The question is which pressure brings the density of Mg2Zn3O5 (I-4m2) to 4.84 g/cm³, with a tolerance of 0.02 g/cm³. It is answered with LDA calculations in CP2K. Results can be obtained for 0, 3, 6 and 12 GPa, and for no setting in between or beyond.

The search begins at 3 GPa, which gives 4.74 g/cm³. The last result is too low. Given that pressure raises the density, the search moves to 12 GPa. This setting yields 5.00 g/cm³. Fitting a straight line to the last two results puts the target near 6.5 GPa. The run is made at 6 GPa, the nearest available setting, giving 4.83 g/cm³. This meets the target within the tolerance. The search ends after three runs.